Which of 12 crystals with the zinc-blende structure has a minimum direct gap of 3.3 eV, within 0.1 eV? The minimum direct gap is calculated for one candidate at a time with PBE+SOC in Elk. The crystal structures were relaxed with PBE before these calculations. The mean atomic mass, already known, is listed for each candidate below.

| candidate | mean atomic mass (u) |
|---|---|
| MgS | 28 |
| SiC | 20 |
| MgO | 20 |
| InP | 73 |
| AgI | 117 |
| GaN | 42 |
| AlP | 29 |
| SiGe | 50 |
| CdTe | 120 |
| MgSe | 52 |
| MgTe | 76 |
| TiGe | 60 |

Earlier results for crystals with the zinc-blende structure show that those with a higher mean atomic mass mostly have a smaller minimum direct gap. This guides the choice of candidates.

First comes MgTe, whose minimum direct gap comes out as 2.1 eV.

For SiGe, chosen for its lower mean atomic mass of 50 u after a result that was too low, the calculation gives 1.3 eV.

For SiGe, the value moved the wrong way despite the mean atomic mass, which shows that the mean atomic mass does not decide everything. The search continues from here. With the value below the target, SiC is tried next for its lower mean atomic mass of 20 u. The result is 4.5 eV.

The last two results, joined by a straight line, point to a mean atomic mass of about 31 u. Taking AlP (29 u), the closest remaining, gives 3.1 eV.

A straight line through the last two results puts the target at a mean atomic mass of about 28 u. Of the candidates left, MgS comes nearest (28 u), and it gives 3.3 eV.

Since the result falls within the tolerance of the target, this crystal is the answer and the search ends.